## Adjusting strain along [110] under uniaxial stress to obtain a given Fermi velocity for ZrVN2 (P4/mmm)

At which strain along [110] under uniaxial stress does the Fermi velocity of ZrVN2 (P4/mmm) come to 3.92 ×10⁵ m/s, within 0.01 ×10⁵ m/s? I settle this with PBE calculations in VASP 6.6.1. Before these calculations, I had relaxed the crystal structures with PBEsol. The set of settings I can compute is fixed to 0, +0.75, +1.5 and +2.25 %, and no other setting can be checked.

At 0 %, the first calculation yields 3.99 ×10⁵ m/s. Because the starting setting was already at the edge of the range and its result was too high, the search can only move in one direction. I take +1.5 % and obtain 3.92 ×10⁵ m/s. With this the target is met, and I close the search after two runs.